At what strain along [001] under uniaxial stress does the volume per atom of Co3Ni2Si10 (C2/m) come to 13.13 Å³, within 0.01 Å³? Calculations with PBE in SIESTA provide the answer. I could run the calculations only at the following settings: -2, -1, 0, +1 and +2 %.

I began at 0 %, which gave 13.07 Å³. It is known that stretching a crystal usually gives it more volume. Because the current value was too low, this pointed to +1 % as the next setting, and the run there gave 13.14 Å³.

Since this value lies within the tolerance, no further runs were needed, and the search took two runs in total. Between the runs, the value of 13.13 Å³ would be met exactly at roughly +0.86 %.